# Search over biaxial strain in the (001) plane for a set in-plane stress in Na2AgBi3S6 (C2/m)

For Na2AgBi3S6 (C2/m), at which biaxial strain in the (001) plane does the in-plane stress come to -0.399 GPa within 0.090 GPa? This is settled by PET-MAD-S 1.6 calculations in UPET. For reference, the available settings are -1, -0.5, +0.5 and +1 %, and no others.

We begin at +1 %, which gives 0.772 GPa.

Current result too high. Physically, more stretching needs more tensile stress. That points towards -0.5 %, which returns -0.429 GPa.

This meets the target of -0.399 GPa to within the tolerance, and the search ends.